Which biaxial strain in the (0001) plane gives the target volume per atom for CoNiRuSi6 (P3m1)

The question was at which biaxial strain in the (0001) plane the volume per atom of CoNiRuSi6 (P3m1) reached 13.531 Å³, within 0.020 Å³. I answered it with calculations using PBEsol in VASP. Only the settings 0, +1, +2 and +3 % were available for runs, so I could not check anything in between.

My first run was at 0 %. It gave 13.364 Å³.

Since stretching a crystal usually gives it more volume and the current value was too low, the next run went to +2 %. That run gave 13.681 Å³.

From a linear estimate based on the last two runs, the target lay at about +1.1 %. I used +1 %, the nearest setting available, and got 13.519 Å³.

With 13.519 Å³ at +1 %, the target of 13.531 Å³ was met, after three runs.